Screening crystals of the CsCl type for a prescribed density

The question to be answered is which of 11 crystals of the CsCl type has a density of 6.293 g/cm³, within 0.300 g/cm³. The density is calculated for one candidate at a time with PW91 in GPAW.

The mean atomic mass of each candidate is already known and is listed below.

| candidate | mean atomic mass (u) |
|---|---|
| TiCo | 53.4 |
| InTe | 121.2 |
| TaIn | 147.9 |
| CoSi | 43.5 |
| KI | 83.0 |
| AlPt | 111.0 |
| TiNi | 53.3 |
| CsH | 67.0 |
| TiPt | 121.5 |
| TiCu | 55.7 |
| TiPd | 77.1 |

The selection is guided by earlier results for crystals of the CsCl type, in which a higher mean atomic mass mostly accompanies a higher density.

The first candidate chosen is TiPd. Its density is calculated as 8.009 g/cm³. Since the result exceeds the target, the next candidate should have a lower mean atomic mass. TiCu is chosen (55.7 u), and 6.304 g/cm³ is obtained. The search is concluded here, as this crystal gives the required value.